We want to find, among 10 crystals of three elements, a crystal with a density of 4.5 g/cm³, allowing 0.1 g/cm³ either way. The density is calculated one candidate after another with rev-vdW-DF2 in VASP.

The mean atomic mass is already known for every candidate and is listed in the table below.

```json
[
  {"candidate": "WBr2O2", "structure": "Pmma", "mean atomic mass (u)": 75},
  {"candidate": "SiAs2C", "structure": "Pmn2_1", "mean atomic mass (u)": 47},
  {"candidate": "Ga4Se3S", "structure": "Cm", "mean atomic mass (u)": 68},
  {"candidate": "Sc2Ge3S6", "structure": "R3m", "mean atomic mass (u)": 45},
  {"candidate": "ZnPbS2", "structure": "P-6m2", "mean atomic mass (u)": 84},
  {"candidate": "HfPt2Se6", "structure": "P-3m1", "mean atomic mass (u)": 116},
  {"candidate": "Ge2PbC3", "structure": "P3m1", "mean atomic mass (u)": 65},
  {"candidate": "GeSnTe2", "structure": "P2_1/m", "mean atomic mass (u)": 112},
  {"candidate": "HfSnSe4", "structure": "P-3m1", "mean atomic mass (u)": 102},
  {"candidate": "CdGeO2", "structure": "P4/nmm", "mean atomic mass (u)": 54}
]
```

Among crystals of three elements, earlier results show that a higher mean atomic mass mostly goes with a higher density. This trend helps us decide which candidate to try next. The search opens with Sc2Ge3S6, whose density is 3.6 g/cm³. That falls short, so we pick a candidate with a higher mean atomic mass, namely Ge2PbC3 (65 u), which yields 7.5 g/cm³. A straight line through the last two results puts the target at a mean atomic mass of about 50 u. Of the candidates left, SiAs2C comes nearest with 47 u, and it gives 4.5 g/cm³. The result meets the condition, so this is the crystal sought, found after three runs.